The task: find the strain along [11-20] under uniaxial stress at which the volume per atom of ZrSe2 (CdI2 type) comes to 24.00 Å³, within 0.02 Å³. The runs use LDA in SIESTA. For this search, the available settings are -1.6, -0.8, 0, +0.8 and +1.6 %. Values in between cannot be calculated.

First try: 0 %. This gives 23.76 Å³.

We know that stretching a crystal usually gives it more volume. The current value is too low. This points to +0.8 % as the next setting. The result is 23.88 Å³.

Draw a straight line through the last two results. It hits the target at about +1.60 %. We run the nearest setting, +1.6 %, and get 24.00 Å³.

This is within the tolerance. The search ends.

The next table collects the runs described above. Their order is the order in which they were made.

```
strain (%)  volume per atom (Å³)
0                          23.76
0.8                        23.88
1.6                        24.00
```